Searching crystals that contain molybdenum for a target maximum zone-centre phonon frequency without LO shift

Which of 13 crystals that contain molybdenum has a maximum zone-centre phonon frequency without LO shift of 802 cm⁻¹, within 20 cm⁻¹? The maximum zone-centre phonon frequency without LO shift is calculated with PET-OMAD-S in UPET 0.3.1, one candidate at a time.

Earlier calculations provide these mean nearest-neighbour distances for the candidates:

| candidate | structure | mean nearest-neighbour distance (Å) |
|---|---|---|
| TiMoN2 | P4/mmm | 2.123 |
| Ru2MoSi4Ge2 | Cm | 2.463 |
| CuPtMo6 | Pm-3 | 2.477 |
| WMoSi4 | P2 | 2.554 |
| IrMoO5 | Amm2 | 1.881 |
| TiTaMo2 | P4/mmm | 2.735 |
| WMo2 | CdI2 type | 2.717 |
| NbMo3SiC3 | Immm | 2.170 |
| Ta5MoN6 | Pmm2 | 2.201 |
| Sr2CaMoO6 | I4/m | 2.079 |
| Ta2WMoP4 | Pmm2 | 2.466 |
| ZrHf2MoN4 | P3m1 | 2.235 |
| ZrMoO4 | P2_1 | 2.031 |

The choice draws on earlier results for crystals that contain molybdenum: there, a larger mean nearest-neighbour distance usually comes with a lower maximum zone-centre phonon frequency without LO shift.

For WMoSi4, the first candidate, the maximum zone-centre phonon frequency without LO shift comes out as 425 cm⁻¹.

Since the result lies below the target, Sr2CaMoO6 comes next, with a smaller mean nearest-neighbour distance of 2.079 Å. Its value is 792 cm⁻¹.

The search ends here. This crystal meets the target of 802 cm⁻¹.